The surface energy of films that contain tin: a screening for a target value

The search covers 13 films that contain tin. The target is a surface energy of 0.556 J/m² with a tolerance of 0.030 J/m², and each candidate is calculated singly with PBE in the unnamed plane-wave code. Previous calculations have determined the mean nearest-neighbour distance of all candidates. The table gives these results.

```
candidate          crystal structure    film  mean nearest-neighbour distance (Å)
GeSn4C3(11-20)                   R3m   9.4 Å                               2.2443
NbSn2(010)                      Fddd   7.4 Å                               2.8390
Ba4CdHgSn2(10-10)               R-3m   3.5 Å                               3.3668
Si2GeSn(110)                  P4/mmm  13.6 Å                               2.6486
CoAgSn2(010)                  Pmn2_1  20.7 Å                               2.6566
Si3Ge3Sn2C2(010)                  Cm   3.8 Å                               2.0463
Sr2ZrSnO6(100)                P4/mbm   8.7 Å                               2.1277
ZnSnN2(100)                   Pca2_1  14.8 Å                               2.0216
CuPd3Sn4(10-10)                P-3m1   3.6 Å                               2.6013
AuPdSn2(11-20)                 P-3m1   6.3 Å                               2.7287
SnSiO4(010)                     Cmmm  13.0 Å                               1.8631
Sn4PbTe4Se(100)                 I4mm   6.8 Å                               2.8719
CdSnTeSe(11-20)                  R3m   6.5 Å                               2.7582
```

For films that contain tin, the surface energy has mostly decreased as the mean nearest-neighbour distance increased in earlier results. The choice of the next candidate follows this pattern. GeSn4C3(11-20) is calculated first. The result is 0.873 J/m². This result is too high. A crystal with a larger mean nearest-neighbour distance is taken next. This is CoAgSn2(010), with a mean nearest-neighbour distance of 2.6566 Å, and it gives 0.553 J/m². This crystal meets the target of 0.556 J/m² within the tolerance. Two runs were needed in total.